Finding a crystal with the wanted defect formation energy among zinc vacancies

Which of 13 zinc vacancies has a defect formation energy of 1.16 eV, within 0.20 eV? We calculate the defect formation energy one candidate at a time with PBEsol in the unnamed plane-wave code.

Earlier calculations give the outward shift of the neighbours for every candidate, as the following table shows.

| candidate | crystal structure | defect | mean outward shift of neighbours (Å) |
|---|---|---|---|
| Sr3Zn4Sb4 | Immm | Zn vacancy, cell of 32 atoms | 0.0 |
| Zn2NiCu | Pmmm | Zn vacancy, cell of 31 atoms | 0.0 |
| Mg3ZnO4 | Cmmm | Zn vacancy, cell of 31 atoms | 0.1 |
| ThZn4 | I4/mmm | Zn vacancy (5-fold site), −1.5% biaxial strain in the (001) plane, cell of 24 atoms | -0.3 |
| MgZnSiO4 | Imma | Zn vacancy, cell of 27 atoms | 0.1 |
| ZnHg2Te3 | C2 | Zn vacancy, cell of 23 atoms | -0.1 |
| ZnCuAgPt | Pmm2 | Zn vacancy, cell of 31 atoms | 0.0 |
| Zn2CdSe3 | P6_3mc | Zn vacancy (site 2 of 2), cell of 47 atoms | -0.1 |
| ZnGeO3 | R-3 | Zn vacancy, cell of 39 atoms | 0.1 |
| MgZn7O8 | P3m1 | Zn vacancy (site 5 of 7), cell of 47 atoms | 0.2 |
| Th3LaZn2 | Fmm2 | Zn vacancy, cell of 23 atoms | 0.1 |
| Mg3Zn2O5 | I4/mmm | Zn vacancy, cell of 49 atoms | 0.1 |
| TiZnO3 | R-3 | Zn vacancy, cell of 39 atoms | 0.1 |

Earlier results for zinc vacancies show that those with a larger outward shift of the neighbours mostly have a higher defect formation energy. We use this to guide the choice.

We start with the Zn vacancy in ZnCuAgPt, which gives 1.38 eV. The result is too high. Next comes the Zn vacancy in Zn2CdSe3, whose outward shift of the neighbours is smaller at -0.1 Å, and it yields 3.13 eV. The result for the Zn vacancy in Zn2CdSe3 moves away from the target, against the rule of thumb, so the outward shift of the neighbours does not decide everything. We need a lower result, so we take the Zn vacancy in ThZn4, with a smaller outward shift of the neighbours of -0.3 Å. The calculation gives 1.08 eV. That makes this crystal the one we want, and we stop here.